This memo tracks a search: for MoS2 (P6_3/mmc), what biaxial strain in the (0001) plane brings the density to 5.01 g/cm³ within 0.01 g/cm³? Each run uses PBE+D3(BJ) in the unnamed code. Keep in mind that the calculations can only be done at -1.6, -0.8, 0, +0.8 and +1.6 %.

First up is 0 %, giving 5.12 g/cm³. So far the result is too high. We know that stretching a crystal usually lowers its density, so that points to +1.6 % as the next setting. It gives 4.99 g/cm³.

We now have the target bracketed by 0 % and +1.6 %. Next is +0.8 %, between them, giving 5.05 g/cm³. Bottom line: no available setting meets the tolerance. The results for neighbours +0.8 % and +1.6 % sit on either side of 5.01 g/cm³. The nearer one is +1.6 %, at 4.99 g/cm³, and a straight-line fit between the two reaches the target at about +1.33 %.